Which of 9 crystals of space group I4/mcm that contain boron has a density of states near the Fermi level of 0.57 states/eV per atom, within 0.01 states/eV per atom? Density of states near the Fermi level is calculated one candidate at a time with PBEsol in VASP 6.6.1. Earlier calculations give the volume per atom of each candidate:

```
candidate	volume per atom (Å³)
Ta2B	13.385
Mn2B	8.503
Ni2B	8.489
Nb2B	13.417
Cr2B	9.117
W2B	12.159
Mo2B	11.963
Fe2B	8.621
Co2B	8.357
```

The choice is guided by earlier results for crystals of space group I4/mcm that contain boron: where the volume per atom is larger, the density of states near the Fermi level is mostly lower.

The first candidate, Mn2B, gives 0.81 states/eV per atom.

This is too high, so a crystal with a larger volume per atom is taken next: Mo2B, whose volume per atom is 11.963 Å³. It gives 0.69 states/eV per atom.

The result is too high, so Ta2B follows, its volume per atom larger at 13.385 Å³. Result 0.47 states/eV per atom.

Linear estimate from the last two results: volume per atom about 12.739 Å³. Closest remaining is W2B, at 12.159 Å³, giving 0.57 states/eV per atom.

This is the crystal sought, found after four runs.